The transverse speed of sound of 11 crystals of space group P-3m1 is to be calculated with PET-OMat-S in UPET, one candidate at a time, until one meets 3.00 km/s within 0.08 km/s.

The mean atomic mass is already known for every candidate and is listed in the table below.

<table>
<tr><th>candidate</th><th>mean atomic mass (u)</th></tr>
<tr><td>Ca3SeS2</td><td>44</td></tr>
<tr><td>SrAg2Se2</td><td>92</td></tr>
<tr><td>Ta2NbP3</td><td>91</td></tr>
<tr><td>GaPt9Sn2</td><td>172</td></tr>
<tr><td>ScIn2N3</td><td>53</td></tr>
<tr><td>Ni2RuSi6</td><td>43</td></tr>
<tr><td>CrGeTe2</td><td>95</td></tr>
<tr><td>BaMg2Bi2</td><td>121</td></tr>
<tr><td>HfMo2N3</td><td>69</td></tr>
<tr><td>Fe5NiTe6</td><td>92</td></tr>
<tr><td>Zr2BC</td><td>51</td></tr>
</table>

Previous results for crystals of space group P-3m1 suggest that their transverse speed of sound mostly falls as the mean atomic mass rises, being lower where the mean atomic mass is higher. This relation guided which candidates were tried.

1. The search starts with ScIn2N3, for which the transverse speed of sound is 3.70 km/s.
2. The result is above the target, so Ta2NbP3, with a higher mean atomic mass of 91 u, is calculated next and gives 2.79 km/s.
3. Since the result lies below the target, we turn to a crystal with a lower mean atomic mass, namely HfMo2N3 (69 u), which yields 3.02 km/s.

That places it within the tolerance, and the search concludes after three runs.